### Searching crystals that contain tantalum for a given maximum zone-centre phonon frequency without LO shift

Which of 9 crystals that contain tantalum has a maximum zone-centre phonon frequency without LO shift of 778.30 cm⁻¹, within 10.00 cm⁻¹? We calculate the maximum zone-centre phonon frequency without LO shift with MACE-MPA-0 in MACE, one candidate at a time. The following table gives, for every candidate, the mean nearest-neighbour distance known from earlier calculations.

| candidate | structure | mean nearest-neighbour distance (Å) |
|---|---|---|
| TiTaNbRu3 | P4mm | 2.68 |
| Li2TaNbS6 | Pmc2_1 | 2.41 |
| Ta3Mn3Sn2 | P-6m2 | 2.81 |
| Ta3NiSi4 | Pm | 2.42 |
| Hf2TiTaSi4 | Pmm2 | 2.65 |
| YTaNbAlO8 | P2 | 1.95 |
| TiTaB2 | P4/mmm | 2.27 |
| TaCo2Rh | P4/mmm | 2.64 |
| HfTaSi2 | Pmmm | 2.65 |

The choice of the next candidate follows a trend seen in earlier results for crystals that contain tantalum: a larger mean nearest-neighbour distance mostly comes with a lower maximum zone-centre phonon frequency without LO shift. The search starts with HfTaSi2. Its maximum zone-centre phonon frequency without LO shift is 363.02 cm⁻¹. Too low a value calls for a smaller mean nearest-neighbour distance. With 2.27 Å, TiTaB2 fits, and its calculation yields 566.36 cm⁻¹. We are below the target and move to YTaNbAlO8, whose mean nearest-neighbour distance of 1.95 Å is smaller. This gives 782.88 cm⁻¹. This is the crystal the search looks for, and the search ends after three runs.